The question is which of 12 crystals that contain sodium has a mean nearest-neighbour distance of 1.9331 Å, within 0.0400 Å. The mean nearest-neighbour distance is calculated for one candidate at a time with PET-OMat-S in UPET 0.3.1.

The following table lists each candidate with its mean atomic mass.

| candidate | structure | mean atomic mass (u) |
|---|---|---|
| Na2WO4 | spinel | 41.97 |
| Na2PtAs2 | Cmcm | 78.18 |
| RbNa | CsCl type | 54.23 |
| Cs2NaMoF6 | Fm-3m | 49.87 |
| Na2CoNiAs2 | P-4m2 | 52.24 |
| Na3BSe3 | C2/c | 45.24 |
| NaTaO3 | Pnma | 50.39 |
| NaLiSe2 | P6_3/mmc | 46.97 |
| Na5Br2Cl3 | Immm | 38.11 |
| NaBiTe2 | P3m1 | 121.79 |
| NaAlO2 | Pna2_1 | 20.49 |
| NaN3 | C2/m | 16.25 |

For crystals that contain sodium, the mean atomic mass and the mean nearest-neighbour distance tend to rise together. A higher mean atomic mass usually means a larger mean nearest-neighbour distance. The search uses this pattern.

1. Candidate one is RbNa. The calculated value is 4.3133 Å.
2. The target is lower. Hence NaN3 is tried, whose mean atomic mass is lower at 16.25 u. Its value is 1.5206 Å.
3. The last two results, joined by a straight line, suggest a mean atomic mass of about 21.86 u. Among those left, NaAlO2 (20.49 u) is closest, and it gives 1.9170 Å.

This is the crystal sought. The search stops after three runs.